### A crystal with the chosen minimum direct gap among crystals of space group Cm

I am looking for a crystal among 11 crystals of space group Cm whose minimum direct gap is 1.436 eV, within 0.040 eV. Each candidate is calculated in turn with r2SCAN in VASP. All structures had first been relaxed using PBE+D3(BJ).

For all candidates the mean atomic mass is known in advance:

\begin{tabular}{lr}
\hline
candidate & mean atomic mass (u) \\
\hline
AlB2PN2 & 17.93 \\
Bi2Te2Se & 150.43 \\
GaB3PN3 & 21.89 \\
WMoSe2S2 & 83.64 \\
Sn4SeS7 & 64.85 \\
ZrHfSe2S2 & 81.96 \\
GaInTeSe & 97.78 \\
GaIn3Se4 & 91.26 \\
Bi2Sb2Te3Se3 & 128.12 \\
Sn3Se4S2 & 81.79 \\
ZrHf2Se3S3 & 86.81 \\
\hline
\end{tabular}

For crystals of space group Cm, those whose mean atomic mass is higher have mostly had a minimum direct gap that is smaller, according to earlier results. That guides which candidate comes next.

I start with GaInTeSe, which gives 0.501 eV. Too low, so I pick GaB3PN3, whose mean atomic mass is lower at 21.89 u. Its result is 1.560 eV. Above target. The next choice is Sn3Se4S2, with a higher mean atomic mass of 81.79 u, giving 0.957 eV. The value falls short, so I move to Sn4SeS7, where the mean atomic mass is lower (64.85 u). It gives 1.428 eV. The search is complete after four runs, since this crystal is the one that was looked for.